Which of 13 crystals of four elements has a density of 3.992 g/cm³, within 0.200 g/cm³? To find out, the density is calculated with optB86b-vdW in VASP for one candidate at a time. As a guide, the known mean atomic mass of each candidate is collected in the table that follows.

| candidate | structure | mean atomic mass (u) |
|---|---|---|
| HfTa3Si2Ge2 | Pm | 115.35 |
| Si2GeSnO8 | P2/m | 31.29 |
| TiPbSO2 | Amm2 | 63.83 |
| CrFeNiCu | P4mm | 57.52 |
| Zr2SiGeO8 | Cmm2 | 34.26 |
| Ti4AlW2Sn | R-3m | 88.11 |
| Zr3TiNb2N6 | C2/m | 49.28 |
| TaW2MoS8 | Pmm2 | 75.09 |
| InBPN | P-6m2 | 42.65 |
| ReMoP2I2 | Pmc2_1 | 99.65 |
| HfTi2MoC4 | P2/m | 52.28 |
| Mn3GaCo3Ge | P4mm | 60.50 |
| ZnSiAsP | I2_12_12_1 | 49.84 |

In the search that follows, one guide is the trend seen earlier for crystals of four elements: where the mean atomic mass is higher, the density is mostly higher as well.

For TaW2MoS8, the first candidate, the calculation gives 6.830 g/cm³. With the last value too high, InBPN is taken next, as its mean atomic mass (42.65 u) is lower. The calculation yields 4.107 g/cm³. With this result inside the tolerance, the search among the crystals stops here.